We have 12 crystals of two elements and want the one with an elastic constant C11 of 434 GPa, allowing 10 GPa. The elastic constant C11 is calculated with WC in SIESTA for one candidate at a time.

For each candidate, the mean nearest-neighbour distance is known from earlier calculations, as shown in the table.

```
candidate            mean nearest-neighbour distance (Å)
InAu (NiAs type)                                  2.8254
RuO2 (rutile)                                     1.9400
AlSb (Pa-3)                                       2.6619
AgAu3 (Cu3Au type)                                2.8850
TiN (rock salt)                                   2.1097
CdS (wurtzite)                                    2.5131
Ti3Cu (Pm-3n)                                     2.5410
ZrN (WC type)                                     2.3108
SnC (zinc blende)                                 2.1995
Li2Zn (P6/mmm)                                    2.5429
LiPd (WC type)                                    2.6104
Li2Lu (cubic Laves)                               3.0042
```

For crystals of two elements, a larger mean nearest-neighbour distance mostly goes with a lower elastic constant C11, according to earlier results. This helps us decide which candidate to try.

We start with CdS. Its elastic constant C11 is 91 GPa. That is too low, so the next candidate should have a smaller mean nearest-neighbour distance: TiN, with 2.1097 Å. It gives 636 GPa. Drawing a straight line through the last two points, we expect the target at a mean nearest-neighbour distance of about 2.2592 Å. We pick ZrN, whose mean nearest-neighbour distance of 2.3108 Å is nearest, and get 436 GPa. The result is within the tolerance, and this crystal is the one the search was after.